Which of 10 crystals of space group Pmn2_1 has a formation energy of -1.91 eV/atom, within 0.09 eV/atom? The formation energy is calculated for one candidate at a time with PBE in SIESTA.

The mean atomic mass of each candidate is already known:

| candidate | mean atomic mass (u) |
|---|---|
| ZnSiO3 | 28.29 |
| Al2PCl | 30.10 |
| PdRuGe2 | 88.19 |
| ZrSnO4 | 45.66 |
| CoPdSiGe | 66.52 |
| Ga2PCl | 51.47 |
| In2PCl | 74.02 |
| MgZnO2 | 30.42 |
| NiPdGe2 | 77.59 |
| TiV2WO10 | 35.26 |

Among crystals of space group Pmn2_1, a higher mean atomic mass has mostly gone with a higher formation energy in earlier results. The choice of candidates follows this rule.

1. Al2PCl is taken first and gives -0.63 eV/atom.
2. The value is too high. ZnSiO3 is calculated next, because its mean atomic mass of 28.29 u is lower. The result is -1.97 eV/atom.

At -1.97 eV/atom, ZnSiO3 meets the target of -1.91 eV/atom in two runs.